Which biaxial strain in the (0001) plane brings the Debye temperature of ZnO (wurtzite) to 382.82 K, within 0.40 K? Calculations with PBEsol in Quantum ESPRESSO 7.5 can answer this. The available settings are limited to -1, -0.5, 0, +0.5 and +1 %, so the answer has to be taken from among these.

At 0 %, the calculation gives 387.31 K.

Because the result is too high and the trend is not yet known, I ran a second calculation at +1 %. The result was 391.30 K.

Linearly, the target would be reached at about −1.13 %. The nearest setting available is −1 %, and it yields 382.81 K.

This agrees with 382.82 K within the tolerance, so no further runs are needed.